Our question: at what share of Br replaced by Te does the gap between filled and empty levels of BiBr3 (P-31m) reach 2.5 eV, within 0.1 eV? We answer it with PBE+D3(BJ) calculations in VASP. Runs are possible at 0, 5.56, 8.33 and 16.67 %, and at no other setting.

First try: 5.56 %. This gives 0.7 eV.

The result lies below the target. One run gives no direction, so we test 8.33 %. That gives 0.6 eV.

That step made things worse. We switch to the other side and test 0 %. It returns 2.6 eV.

That meets the tolerance. No further runs are needed.